### Identification of a crystal with a prescribed Fermi velocity among crystals of space group R-3m

To identify which of 9 crystals of space group R-3m reaches a Fermi velocity of 4.49 ×10⁵ m/s within 0.10 ×10⁵ m/s, the Fermi velocity is calculated candidate by candidate with LDA as implemented in CP2K. Prior to these calculations, the structures were relaxed with PBEsol.

The mean atomic mass is already known for each candidate and is listed in the following table.

| candidate | mean atomic mass (u) |
|---|---|
| TiCrC2 | 31 |
| Mo2N | 69 |
| FeCo | 57 |
| AgInTe2 | 119 |
| VAgTe2 | 104 |
| CdPbTe2 | 144 |
| ZnCrTe2 | 93 |
| NaVO2 | 26 |
| ZrCu | 77 |

In earlier results for crystals of space group R-3m, crystals with a higher mean atomic mass were mostly found to have a higher Fermi velocity, and this was taken into account in choosing the next candidate. The search is begun with AgInTe2, giving 6.56 ×10⁵ m/s. The value is too high, and Mo2N, having a lower mean atomic mass of 69 u, is therefore examined. It gives 4.18 ×10⁵ m/s. From a straight line through the last two points, the target is expected near a mean atomic mass of 76 u. Among those remaining, ZrCu (77 u) is nearest, and its calculation gives 4.03 ×10⁵ m/s. Contrary to expectation, the calculation of ZrCu moves the result away from the target. The mean atomic mass is thus not all that counts, and the search is continued. To raise the result, a crystal with a higher mean atomic mass is selected: ZnCrTe2 (93 u). Its calculation yields 4.43 ×10⁵ m/s. This crystal is therefore the one that was sought, and the search was concluded after four runs.